Target for BaSnO3 (cubic perovskite): a lattice parameter a of 4.06 Å, within 0.01 Å. I vary the pressure and calculate each setting with PBEsol in Quantum ESPRESSO. My calculations are restricted to 0, 5, 10 and 20 GPa, so the answer has to come from those runs.

At 20 GPa the first run gives 3.99 Å. The value so far is too low. Since pressure usually shortens the lattice parameters, I moved to 10 GPa, which gives 4.05 Å. That is inside the tolerance, and I need no further runs.